I looked for the pressure at which SrHfCu2Sb4 (P4mm) has a lattice parameter a of 4.255 Å, allowing 0.004 Å either way, using PW91 in VASP. As it stands, we can compute results at 0, 2, 4 and 6 GPa and at no other settings.

The starting point was 0 GPa, where the result was 4.307 Å.

With the result too high, I relied on the fact that pressure usually shortens the lattice parameters. That points towards 4 GPa, which gave 4.255 Å.

As this is within the tolerance, no further runs were needed. The search took two runs in total.